This search concerns Al2NiCu (P4/mmm) and its volume per atom. The target is 12.33 Å³, with a tolerance of 0.02 Å³. The setting to vary is the biaxial strain in the (001) plane, and the runs use PBEsol in GPAW. Calculations are available only at 0, +1.5, +3 and +4.5 %.

The first run is at +3 %. It gives 12.57 Å³.
At this point the value is too high. The relevant fact is that stretching a crystal usually gives it more volume. This points to +1.5 % as the next setting. The run gives 12.45 Å³.
By a linear estimate, the target lies at about 0.0 %. We take the nearest available setting, 0 %. The result is 12.32 Å³.
This is within the tolerance of the target. The search stops here.